# Finding a suitable minimum direct gap among crystals of three elements

Using PBE+SOC in GPAW, we calculate the minimum direct gap of 15 crystals of three elements one at a time until one reaches 2.261 eV, within 0.200 eV. Structural relaxation had been carried out beforehand with PBE, and these structures were used without change. The table below lists the mean atomic mass of each candidate, which is already known.

```
candidate         structure  mean atomic mass (u)
NaSbO3                  R-3                  38.5
Al3GaSb4              P-43m                  79.7
BaZrO3     cubic perovskite                  55.3
Ga3As2P                P3m1                  65.0
BaMgF4               P4/mmm                  39.6
K5NaSe3               P-62m                  50.6
BaSnO3     cubic perovskite                  60.8
AlGa2As3               P3m1                  65.2
BaCaF4               P4/mmm                  42.2
InAlN2                 P3m1                  42.5
Ga3AlN4               P-43m                  36.5
BaTiO3                 P4mm                  46.6
CsAuSe                 Cmcm                 136.3
AlGa2P3                P3m1                  43.2
AlAgTe2               I-42d                  97.5
```

The choice of candidates is guided by earlier results for crystals of three elements, in which a higher mean atomic mass usually came with a smaller minimum direct gap.

A first calculation on BaMgF4 yields 5.371 eV. As the value is too high, the next candidate should have a higher mean atomic mass. For AlAgTe2, with 97.5 u, the calculation gives 0.827 eV. A linear estimate from the last two results suggests a mean atomic mass near 79.2 u. The closest remaining candidate is Al3GaSb4, with 79.7 u, which yields 0.396 eV. The result for Al3GaSb4 moved away from the target, against the rule of thumb, so the mean atomic mass is evidently not all that matters. The search continues. As the value is too low, the next candidate should have a lower mean atomic mass. For K5NaSe3, with 50.6 u, the calculation gives 1.138 eV. That falls short of the target, which points to a lower mean atomic mass. The next candidate is BaCaF4 (42.2 u), and it yields 6.421 eV. From a linear estimate based on the last two results, the target should lie at a mean atomic mass near 48.8 u. The nearest remaining candidate, BaTiO3 at 46.6 u, gives 2.341 eV. This crystal is therefore the one being looked for, and the search stops.